# Tuning the bulk modulus of BN (zinc blende) by share of N replaced by As

At which share of N replaced by As does the bulk modulus of BN (zinc blende) reach 175.8 GPa, within 10.0 GPa? Calculations with PBEsol in VASP answer this. The settings available for runs are 0, 25, 50, 75 and 100 %, and no others.

The search begins with a run at 100 %, which gives 140.8 GPa.

The first run at an extreme setting gave a value that was too low. This leaves settings on one side only. We therefore try 75 %. The result is 169.3 GPa.

The tolerance is met, so the search ends. It took two runs in total.